The task is to find the number of layers that brings the electron affinity of WTe2 (P6_3/mmc) to 3.708 eV within 0.002 eV. To this end, calculations were performed with MS2 in VASP. The geometries were not relaxed in the present calculations. They had been relaxed earlier with rev-vdW-DF2. Only the settings 1, 2, 3 and 4 layers are open to calculation in the present work.

The initial run was made at 3 layers and produced 3.782 eV. As the value is too high and the direction of the dependence is not yet known, a second run followed at 4 layers, with the result 3.820 eV. The last step went in the wrong direction, so the next run was made on the other side, at 2 layers. It gave 3.711 eV. The last step went in the right direction but not far enough, so the next run was made further on, at 1 layer. It gave 3.707 eV. The search is therefore complete, having required four runs in total.